Matching a prescribed band gap within a set of films that contain yttrium

We seek, among 11 films that contain yttrium, a crystal whose band gap equals 4.176 eV to within 0.200 eV. Each candidate is computed in turn with PBEsol in Quantum ESPRESSO 7.5. From earlier calculations, the mean nearest-neighbour distance of every candidate is already known and is given in the following table.

```
candidate      crystal structure    film  mean nearest-neighbour distance (Å)
YNiSi3(100)                 Cmmm   3.9 Å                                 2.40
LaYO3(010)                  C2/m   5.7 Å                                 2.23
YSn3(111)             Cu3Au type   5.4 Å                                 3.20
KY2AgO4(010)                C2/m   5.1 Å                                 2.20
YAlO3(11-20)                R-3c   5.3 Å                                 1.91
Y2Si2O7(110)                C2/m  16.1 Å                                 1.74
Y2In(10-10)             P6_3/mmc   9.2 Å                                 3.09
YOF(100)                  P4/nmm   5.7 Å                                 2.23
Ba2YTaO6(110)              Fm-3m  11.9 Å                                 2.15
YAlN2(11-20)                P3m1   3.4 Å                                 1.91
KYF4(11-20)                 R-3m   7.9 Å                                 2.24
```

Guided by earlier results for films that contain yttrium, in which a larger mean nearest-neighbour distance mostly accompanies a smaller band gap, the search picks candidates accordingly. Starting with Y2In(10-10) yields 0.000 eV. A smaller mean nearest-neighbour distance is needed, and Ba2YTaO6(110) (2.15 Å) is calculated next, returning 2.523 eV. Since the value is too low, Y2Si2O7(110) is tried next, having a smaller mean nearest-neighbour distance of 1.74 Å. It yields 4.290 eV. Matching the target of 4.176 eV, this crystal is the one sought, found after three runs.